### Target Fermi velocity among crystals that contain titanium

This page records a search among 9 crystals that contain titanium for a Fermi velocity of 3.13 ×10⁵ m/s, with a tolerance of 0.10 ×10⁵ m/s. Each candidate is calculated in turn with MS-B86bl in VASP.

The mean nearest-neighbour distance of each candidate is already known from earlier calculations and is listed below.

\begin{tabular}{lr}
\hline
candidate & mean nearest-neighbour distance (Å) \\
\hline
TiN (rock salt) & 2.1250 \\
TiN (P6\_3/mmc) & 2.0304 \\
TiN (WC type) & 2.1584 \\
TiAlNiCu (F-43m) & 2.5665 \\
TiAlCuPt (F-43m) & 2.6494 \\
TiN (zinc blende) & 1.9932 \\
TiB (Cmcm) & 2.0923 \\
TiIr3 (Cu3Au type) & 2.7126 \\
Ti2AlN (R-3m) & 2.2806 \\
\hline
\end{tabular}

Among crystals that contain titanium, a larger mean nearest-neighbour distance has mostly gone with a lower Fermi velocity in earlier results. We use this to choose the next candidate.

A first calculation, for Ti2AlN, yields a Fermi velocity of 3.51 ×10⁵ m/s.

This is above the target, so we move to a crystal with a larger mean nearest-neighbour distance, namely TiAlNiCu (2.5665 Å), which gives 3.38 ×10⁵ m/s.

The result is too high. Choosing a larger mean nearest-neighbour distance, we take TiAlCuPt, whose mean nearest-neighbour distance is 2.6494 Å, and get 2.84 ×10⁵ m/s.

We have stopped the search here. The closest value we found was 3.38 ×10⁵ m/s, for TiAlNiCu, whereas the results to date and the guiding rule put the mean nearest-neighbour distance of the wanted crystal between 2.5665 Å and 2.6494 Å. None of the candidates not yet tried lies within that window.